**Crystals that contain aluminium screened for a given maximum zone-centre phonon frequency without LO shift**

Among 10 crystals that contain aluminium, we looked for a crystal with a maximum zone-centre phonon frequency without LO shift of 601.9 cm⁻¹, within 20.0 cm⁻¹. Each candidate was calculated separately with PET-MAD-S 1.6 in UPET.

Before the search began, we collected the mean nearest-neighbour distance of each candidate from earlier calculations, as shown in the table.

\begin{tabular}{lr}
\hline
candidate & mean nearest-neighbour distance (Å) \\
\hline
VZn2Al (P4/mmm) & 2.6520 \\
AlGa2SbN2 (I-4m2) & 2.1102 \\
CaLiAlF6 (P312) & 1.8831 \\
Al2Ga3InP3N3 (P31m) & 2.0743 \\
TiNbAl5Cu (P4/mmm) & 2.6929 \\
TiAl2Ag (P-6m2) & 2.7853 \\
Nb3Al (Fm-3m) & 2.8310 \\
AlInBAs3 (Cm) & 2.2507 \\
Nb2AlN3 (C2/m) & 2.0805 \\
LaAl3Pd (I4mm) & 2.6339 \\
\hline
\end{tabular}

Earlier results for crystals that contain aluminium showed that those with a larger mean nearest-neighbour distance mostly had a lower maximum zone-centre phonon frequency without LO shift, and this guided the choice of candidates.

First, TiNbAl5Cu was calculated, giving a maximum zone-centre phonon frequency without LO shift of 358.8 cm⁻¹.

The value fell short of the target, so the search turned to a crystal with a smaller mean nearest-neighbour distance, AlGa2SbN2 at 2.1102 Å. The result was 694.5 cm⁻¹.

A linear estimate based on the last two results gave a mean nearest-neighbour distance of about 2.2709 Å. AlInBAs3, with 2.2507 Å, came nearest of the candidates left and gave 591.0 cm⁻¹.

This was the crystal in question, found after three runs.